### Search over pressure for a specified mean nearest-neighbour distance of V2ZnO6 (C2/m)

Using PBEsol in GPAW, runs on V2ZnO6 (C2/m) are made at several values of pressure until the mean nearest-neighbour distance comes to 1.734 Å, within 0.001 Å. It should be recorded that runs were possible at 0, 2, 4, 6 and 8 GPa and at no other settings.

Starting at 0 GPa, the calculation yielded 1.742 Å. Given that pressure usually brings the atoms closer together, a value that is too high indicates on which side the next setting should lie. Accordingly, 2 GPa was chosen and gave 1.741 Å. The target was approached but not reached. The next run was therefore made further along, at 4 GPa, and it gave 1.739 Å. A linear estimate from the last two results places the target near 9.0 GPa. The run at 8 GPa, the closest setting available, gave 1.734 Å. The target is thus met within the tolerance, and the search concludes.